# Which of the crystals that contain fluorine has the wanted band gap

The question was which of these 14 crystals that contain fluorine has a band gap of 8.724 eV, give or take 0.300 eV. I ran the candidates one by one with HSE06@PBE in GPAW 26.7.0. I didn't relax the structures with the method used here. They had been relaxed with r2SCAN beforehand.

Here are the candidates with their known mean atomic masses:

```
candidate	structure	mean atomic mass (u)
CaF2	Pmc2_1	26
KSrCO3F	P-6m2	29
BiOF	P4/nmm	81
SbF3	Fm-3m	45
CaSnF6	Fm-3m	34
SrClF	P4/nmm	47
K3MoF6	Fm-3m	33
LuF3	P-3m1	58
RbAlF4	Pmmn	31
NaMoO3F	P2_1/m	31
CsRbPdBr5F	Imm2	83
BaCdPF	P4/nmm	75
Y2PF3	Cmmm	44
Tl3GeF7	P4/mbm	74
```

Earlier results for crystals that contain fluorine show that those with a higher mean atomic mass mostly have a smaller band gap. I used that to pick the next candidate. The first run was for SbF3. It gave a band gap of 5.209 eV. That falls short. A crystal with a lower mean atomic mass should help, so I ran CaF2, whose mean atomic mass is 26 u. It gave 8.767 eV. That matches 8.724 eV within the tolerance. This is the one. It took two runs.